## Searching point defects in crystals that contain sulfur for a target change in volume per atom

The aim is to find which of 13 point defects in crystals that contain sulfur has a change in volume per atom of -2.892 % to within 0.200 %. Candidates are taken one at a time and calculated with MACE-MPA-0+D3(BJ) in MACE.

The candidates and their distance to the site's neighbours, as known from earlier calculations, are these:

```
candidate,crystal structure,defect,mean distance to neighbours (Å)
In2SeS,R3m,"P-doped, cell of 32 atoms",2.510
Mo4Te2Se3S3,P3m1,25% Sb,2.624
BeCdSeS,R3m,"N-doped, cell of 28 atoms",1.571
GaS,P6_3/mmc,25% Cd,2.493
Cd3SeS2,C2,"Te-doped, cell of 24 atoms",3.141
W2Te2SeS,P3m1,25% Sb,2.793
Na6S5O,P3,"Li-doped, cell of 36 atoms",1.980
CdS,rock salt,6.25% Lu,2.674
Mo4TeSe5S2,P3m1,"Cl-doped, cell of 36 atoms",2.537
BiSBr,Pnma,"Se-doped, cell of 24 atoms",2.870
Sb4Se3S3,Pmc2_1,"Te-doped, cell of 40 atoms",3.096
W2Se3S,P-3m1,25% P,2.421
Ga4Se3S,P3m1,"N-doped, cell of 32 atoms",1.965
```

In point defects in crystals that contain sulfur, as earlier results show, the change in volume per atom is mostly larger when the distance to the site's neighbours is larger. This served as our guide in the search. For GaS with 25% Cd, the first candidate, the calculated change in volume per atom is 3.252 %. The result is above the target. We therefore pick N-doped BeCdSeS, whose distance to the site's neighbours is smaller at 1.571 Å, and obtain -2.920 %. This is within the tolerance of the target value, so this crystal is the one we wanted and no further candidates need to be checked.